## Search over biaxial strain in the (001) plane for a target band gap in Ba2TiSnO6 (P4/mmm)

The target is a band gap of 1.828 eV ± 0.005 eV for Ba2TiSnO6 (P4/mmm). The biaxial strain in the (001) plane is varied, and each setting is evaluated with TPSS in VASP. Prior to these calculations, the structures had been relaxed using PBE. Only the settings -3, -2, -1 and 0 % can be used for the runs.

Starting at -3 % gave 1.931 eV. A value that was too high was obtained with the first run, which used an extreme setting. Settings on one side only are left to be tried. -1 % was run next and yielded 1.888 eV. The change was in the right direction but insufficient, and 0 % was therefore tried next, yielding 1.831 eV. This lies within the tolerance, and the search was completed.